# Searching among films with (11-20) faces that contain copper for a particular surface energy

My aim was a crystal with a surface energy of 1.714 J/m², within 0.020 J/m², chosen from 10 films with (11-20) faces that contain copper. I calculated each candidate's surface energy in turn with EAM in LAMMPS 22 Jul 2025.

I started from earlier calculations, which provide the mean nearest-neighbour distance of every candidate, as listed below.

```
candidate         crystal structure   film  mean nearest-neighbour distance (Å)
Cu4Ag3Pt(11-20)                 R3m  5.4 Å                               2.5691
FeCu(11-20)                    R-3m  7.4 Å                               2.4988
TiCu(11-20)                 WC type  4.1 Å                               2.6492
Cu3Au(11-20)                   R-3m  4.0 Å                               2.4952
Co2Ni3Cu2(11-20)                R3m  6.2 Å                               2.4729
Cu2Ag(11-20)                  P-3m1  6.7 Å                               2.5415
Al2NiCuPt(11-20)               P3m1  4.1 Å                               2.5437
TaCo2Cu(11-20)                 P3m1  8.0 Å                               2.4508
Cu3AgPt(11-20)                  R3m  6.8 Å                               2.5416
CoNiCu(11-20)                  P3m1  6.3 Å                               2.4713
```

Earlier results for films with (11-20) faces that contain copper show that those with a larger mean nearest-neighbour distance mostly have a lower surface energy, and I used this to guide my choice.

First up is Co2Ni3Cu2(11-20), with a surface energy of 2.010 J/m². That is too high, so next comes a crystal with a larger mean nearest-neighbour distance: Al2NiCuPt(11-20), with 2.5437 Å. It gives 1.443 J/m². The linear estimate from the last two results is a mean nearest-neighbour distance of about 2.5099 Å. FeCu(11-20), with 2.4988 Å, is nearest among those left and gives 1.703 J/m². That meets the target of 1.714 J/m², so this crystal is the one.